Target: a formation energy of -1.8219 eV/atom, within 0.0700 eV/atom, among 14 crystals of three elements. Each candidate is calculated in turn with SevenNet-0 in SevenNet 0.13.0. The mean atomic mass of every candidate is already known and is listed below.

| candidate | structure | mean atomic mass (u) |
|---|---|---|
| Sc2GeTe4 | Cccm | 96.1 |
| Zn2CdS3 | Cmc2_1 | 56.6 |
| Ca3ZnO4 | Pm-3m | 31.2 |
| Al5Co2Ru3 | P2/m | 55.6 |
| HfTi3N4 | P4/mmm | 47.3 |
| FeNi2Pt12 | I4/m | 167.6 |
| Nb4WMo5 | P4/mmm | 103.5 |
| NiPd2Sb4 | Cm | 108.4 |
| Ga2InN3 | C2/m | 49.4 |
| Ti2Co12P7 | P-6 | 48.6 |
| CoSiGe | P4/mmm | 53.2 |
| Pb2TeO5 | C2/c | 77.7 |
| Zn4Te3Se | P-43m | 90.4 |
| Ta2Si3Ge | C2 | 86.5 |

For crystals of three elements, earlier results link a higher mean atomic mass to a higher formation energy in most cases. The choice of candidates follows that trend. Zn4Te3Se was calculated first and gives -0.5361 eV/atom. That is too high, so a crystal with a lower mean atomic mass is next: Ca3ZnO4, with a mean atomic mass of 31.2 u. It gives -2.5302 eV/atom. From the last two results, a linear estimate calls for a mean atomic mass of roughly 52.2 u. Next is CoSiGe, with 53.2 u, returning -0.3367 eV/atom. A straight line through the last two results puts the target at a mean atomic mass of about 38.3 u. Of the remaining candidates, HfTi3N4 comes nearest (47.3 u), and it gives -1.7919 eV/atom. Target of -1.8219 eV/atom met. This crystal is the one the search was after.